This search looks for the share of Zn replaced by Ag that gives Nb4Zn3Al6Si3 (Pmm2) a density of 5.65 g/cm³, to within 0.03 g/cm³. Each run is a PBEsol calculation in GPAW. Calculations are available only at 0, 33.3, 66.7 and 100 %.

A first calculation at 100 % yields 6.19 g/cm³. A result that is too high at an extreme setting leaves settings on one side only. The search therefore continued with 66.7 %. This run gave 6.02 g/cm³. The value moved toward the target but did not reach it. So 0 % is tried next. It gives 5.63 g/cm³. The result lies within the tolerance. No further runs were needed. An interpolation between the runs places exactly 5.65 g/cm³ at about 3.4 %.